## Screening crystals of space group I4/mmm by maximum zone-centre phonon frequency without LO shift

The task: find one of 9 crystals of space group I4/mmm whose maximum zone-centre phonon frequency without LO shift is 258 cm⁻¹, within 10 cm⁻¹. We calculate candidates one by one with PBEsol in the unnamed plane-wave code. For each candidate, earlier calculations provide the volume per atom. We list these values below.

| candidate | volume per atom (Å³) |
|---|---|
| Hf3C2N | 11.966 |
| TiAl4Cu | 18.220 |
| Pt2W | 15.283 |
| TaNb2W5 | 16.270 |
| Zn2Sn3S5 | 21.146 |
| CeCo2Si2 | 14.654 |
| Zn2Cu3S5 | 14.617 |
| MgPb2Te2Se | 30.022 |
| Nb2W2C3 | 11.772 |

For crystals of space group I4/mmm, earlier results link the two properties: when the volume per atom is larger, the maximum zone-centre phonon frequency without LO shift is mostly lower. We choose candidates with this in mind. The first candidate is Hf3C2N. Its maximum zone-centre phonon frequency without LO shift comes out as 625 cm⁻¹. Above the target. Next comes Zn2Sn3S5, with a larger volume per atom of 21.146 Å³. It gives 291 cm⁻¹. Too high. MgPb2Te2Se has a larger volume per atom, 30.022 Å³. Its result is 252 cm⁻¹. That matches the target of 258 cm⁻¹, and we stop here after three runs.